# Matching a target lattice parameter c of AlAgTe2 (I-42d) through adjustment of the pressure

This section seeks the pressure for which AlAgTe2 (I-42d) attains a lattice parameter c of 11.7421 Å, allowing a deviation of 0.0200 Å. The lattice parameter c is calculated with r2SCAN using VASP 6.6.1. Runs were possible at 0, 1.5, 3 and 4.5 GPa only, and the discussion below is confined to these settings.

Beginning at 0 GPa, the first run returns 12.0984 Å. At 3 GPa, the calculation gives 11.8584 Å. This setting was selected because the preceding value was too high and because pressure usually shortens the lattice parameters. The straight line defined by the last two results crosses the target at roughly 4.5 GPa. The run at 4.5 GPa, the nearest setting, gives 11.7466 Å. The result agrees with the target of 11.7421 Å to within the tolerance, so no further runs are required.